Among 8 hafnium vacancies, one is sought whose defect formation energy equals 16.920 eV to within 0.600 eV. Calculations with PBEsol in GPAW are made for a single candidate at a time. The outward shift of the neighbours of each candidate is known from earlier calculations and is listed below.

<table>
<tr><th>candidate</th><th>crystal structure</th><th>defect</th><th>mean outward shift of neighbours (Å)</th></tr>
<tr><td>ZrHf</td><td>WC type</td><td>Hf vacancy, cell of 35 atoms</td><td>-0.014</td></tr>
<tr><td>HfNbS4</td><td>–</td><td>Hf vacancy, sheet, cell of 35 atoms</td><td>0.012</td></tr>
<tr><td>HfSi</td><td>Pnma</td><td>Hf vacancy, cell of 31 atoms</td><td>-0.084</td></tr>
<tr><td>Sr2HfTiO6</td><td>I4/m</td><td>Hf vacancy, cell of 39 atoms</td><td>0.054</td></tr>
<tr><td>ZrHfO4</td><td>P-4m2</td><td>Hf vacancy, cell of 23 atoms</td><td>0.068</td></tr>
<tr><td>YHfFe4</td><td>F-43m</td><td>Hf vacancy, cell of 23 atoms</td><td>0.003</td></tr>
<tr><td>Hf3Te2Se2S2</td><td>–</td><td>Hf vacancy (next to 1 S, 3 Se and 2 Te), sheet, cell of 26 atoms</td><td>-0.065</td></tr>
<tr><td>HfGe2N4</td><td>R3m</td><td>Hf vacancy (6-fold site), cell of 27 atoms</td><td>0.033</td></tr>
</table>

The choice is guided by earlier results for hafnium vacancies, in which a larger outward shift of the neighbours usually accompanies a higher defect formation energy.

The Hf vacancy in ZrHf is taken first, and its defect formation energy is 2.295 eV.

This is too low, so a crystal with a larger outward shift of the neighbours comes next: the Hf vacancy in Sr2HfTiO6, whose outward shift of the neighbours is 0.054 Å. It gives 16.232 eV.

Drawing a straight line through the two latest results gives an outward shift of the neighbours of about 0.057 Å. The Hf vacancy in ZrHfO4, with 0.068 Å, is the nearest of those remaining and gives 16.616 eV.

With this the search is complete after three runs: this is the crystal required.